### Screening crystals of four elements for a chosen formation energy

Among 12 crystals of four elements, one with a formation energy of -1.42 eV/atom, within 0.09 eV/atom, is sought. Candidates are calculated one at a time with PBEsol in Quantum ESPRESSO.

For each candidate, the mean nearest-neighbour distance is known from earlier calculations:

```
candidate	mean nearest-neighbour distance (Å)
TiMoSiC (P6_3mc)	2.23
Ni2CuAg3Sn2 (Pm)	2.62
NaAsPI (P4mm)	2.59
Ba2NbRuO6 (P4/mmm)	2.15
Mg2Zn2CdO5 (Imm2)	1.99
ZrSi2GeO8 (Imm2)	1.80
AlGa4InN6 (P3m1)	1.95
Sr2NbSbTe6 (P-3m1)	2.96
Ti4FeNiIr2 (R-3m)	2.60
Zr2TiTaSi4 (Pmm2)	2.61
HfTaNb2N4 (P-6m2)	2.19
TaVIn2O8 (Amm2)	1.83
```

Earlier results for crystals of four elements show that those with a larger mean nearest-neighbour distance mostly have a higher formation energy. This guides the choice.

1. First comes Mg2Zn2CdO5, which gives -1.84 eV/atom.
2. Too low. Moving to a larger mean nearest-neighbour distance, the next candidate is Ba2NbRuO6 (2.15 Å), which yields -2.49 eV/atom.
3. The step to Ba2NbRuO6 went away from the target despite the rule of thumb. Since the mean nearest-neighbour distance is not all that counts, the search goes on. Since the value falls short, we look for a larger mean nearest-neighbour distance. Ti4FeNiIr2 has 2.60 Å, and its result is -0.65 eV/atom.
4. The value is too high, so TiMoSiC is tried next for its smaller mean nearest-neighbour distance of 2.23 Å. It gives -0.63 eV/atom.
5. Moving to TiMoSiC took the result away from the target, so the mean nearest-neighbour distance is only a rough guide. The search goes on. Since the value is too high, we choose HfTaNb2N4, whose mean nearest-neighbour distance is smaller at 2.19 Å. Its result is -1.47 eV/atom.

This is the crystal that was looked for, and the search ends.